We have 10 crystals of three elements and want the one whose band gap is 1.857 eV, within 0.090 eV. Each candidate gets its own r2SCAN0 calculation in VASP, one after another. All crystal structures had been relaxed with rev-vdW-DF2 before these calculations were run. To guide the choice, this is the mean atomic mass of every candidate, already known:

| candidate | mean atomic mass (u) |
|---|---|
| Co3BrCl5 (Cm) | 48 |
| MnPS3 (C2/m) | 36 |
| MnPTe3 (C2/m) | 94 |
| MnBi2S4 (R-3m) | 86 |
| Pb2SeS (Pmn2_1) | 131 |
| Ga2NCl (P-6m2) | 47 |
| Sn3PbO4 (Cm) | 78 |
| NiSnI6 (R3) | 117 |
| Ge2SeS (Pmn2_1) | 64 |
| Sn2SeS (Pmn2_1) | 87 |

Earlier results for crystals of three elements show that a higher mean atomic mass mostly goes with a smaller band gap, and we use that to pick the next candidate.

Our first pick is Sn3PbO4. It comes out at 3.021 eV.

The result is too high, so a crystal with a higher mean atomic mass comes next: MnPTe3, with a mean atomic mass of 94 u. It gives 0.000 eV.

The linear estimate from the last two results is a mean atomic mass of about 84 u. Of those left, MnBi2S4 is nearest, with 86 u, and it comes out at 2.320 eV.

A straight line through the last two results puts the target at a mean atomic mass of about 88 u. Among the candidates left, Sn2SeS comes nearest with 87 u, and it gives 1.856 eV.

So the search stops here, since this crystal is the one we were after, found after four runs.